## Li2TaNbO6 (R-3): band gap against biaxial strain in the (0001) plane

Task: find the biaxial strain in the (0001) plane at which Li2TaNbO6 (R-3) has a band gap of 2.653 eV, within 0.007 eV. The runs use PBE in VASP. The choice of setting is limited to 0, +1.2, +2.4 and +3.6 %.

The calculation at 0 % comes first. It gives 2.790 eV. Run one used an end setting and came out too high. That leaves settings on one side only. Next is +1.2 %, which gives 2.754 eV. A straight line through the last two runs reaches the target at about +4.6 %. The nearest available setting is +3.6 %. It gives 2.651 eV. This is within the tolerance of the target value. We stop here after three runs.

The runs are collected in the following table, in the order they were made.

| strain (%) | band gap (eV) |
|---|---|
| 0 | 2.790 |
| 1.2 | 2.754 |
| 3.6 | 2.651 |